Among 12 films that contain gallium, a crystal with a minimum direct gap of 2.3 eV, within 0.1 eV, is sought. Candidates are calculated one after the other with LDA in VASP 6.6.1. The following table lists the mean nearest-neighbour distance of the candidates, taken from earlier calculations.

```
candidate             crystal structure                     film  mean nearest-neighbour distance (Å)
Al2Ga2InAs5(11-20)                  R3m                    8.1 Å                                 2.44
GaInAsP(11-20)                      R3m                    8.1 Å                                 2.41
GaTlSe2(100)                     I4/mcm                   11.7 Å                                 2.60
Ga2O3(100)                            –  12 Å, Ga at the surface                                 1.85
GaP(0001)                          R-3m                    6.3 Å                                 2.23
GaInO3(0001)                        R-3                   18.6 Å                                 1.97
Al2Ga2In2As5P(11-20)                  –    8 Å, P at the surface                                 2.43
MgGaInO4(11-20)                     R3m                    6.6 Å                                 1.93
GaInSb2(11-20)                     P3m1                    4.4 Å                                 2.62
Ga2SbP(110)                           –    9 Å, P at the surface                                 2.43
ScAl2GaN4(110)                        –   8 Å, Ga at the surface                                 2.04
Al3GaAsP3(11-20)                    R3m                    7.8 Å                                 2.33
```

Earlier results for films that contain gallium show that those with a larger mean nearest-neighbour distance mostly have a smaller minimum direct gap. This trend is used to guide the choice of candidates.

A first calculation was made for Al2Ga2In2As5P(11-20), giving 1.3 eV.

The value is too low. The search moves to a smaller mean nearest-neighbour distance. For GaInO3(0001), with 1.97 Å, the result is 1.8 eV.

Since the result was too low, Ga2O3(100) was chosen next for its smaller mean nearest-neighbour distance of 1.85 Å. A value of 2.4 eV was obtained.

The result matches the target, 2.3 eV, and this crystal is accepted. The search is completed after three runs.